Finding a wanted volume per atom among crystals of three elements

Which of 9 crystals of three elements has a volume per atom of 26.9 Å³, within 0.5 Å³? The volume per atom is calculated one candidate at a time with PBE in VASP 6.6.1. The candidates and their known mean atomic mass are listed here.

| candidate | structure | mean atomic mass (u) |
|---|---|---|
| SnBi5O2 | P-3m1 | 149.45 |
| ScGa3N2 | P4mm | 47.02 |
| Ga2InO | R-3m | 67.57 |
| RbYSi2 | P4/mmm | 57.64 |
| BaNi2P2 | I4/mmm | 63.33 |
| SrTi2O4 | I4/mmm | 35.34 |
| TiWN | P-6m2 | 81.90 |
| Be3Te2O | P3m1 | 49.71 |
| NbPdSe3 | P6/mmm | 87.25 |

Among crystals of three elements, earlier results link a higher mean atomic mass to a larger volume per atom in most cases. We use this to choose.

The search begins with Ga2InO. The calculated volume per atom is 21.4 Å³.

The value is below the target, so we pick a higher mean atomic mass. NbPdSe3 has 87.25 u and gives 26.7 Å³.

This meets the target of 26.9 Å³. The search ends here.